# GaHO2 (Pmn2_1): biaxial strain in the (001) plane required for a target minimum direct gap

For GaHO2 (Pmn2_1), the biaxial strain in the (001) plane giving a minimum direct gap of 3.861 eV within 0.030 eV is located with r2SCAN calculations in VASP. The accessible settings are limited to -1, 0, +1 and +2 %.

A first run at 0 % gives 4.054 eV.
This exceeds the target, and a single point does not show which way to move. A run at +2 % gives 3.660 eV.
From a straight line through the last two results, the target lies at about +1.0 %. We run at +1 %, the nearest setting available, and obtain 3.860 eV.
The result matches the target of 3.861 eV within tolerance, and no further runs are needed.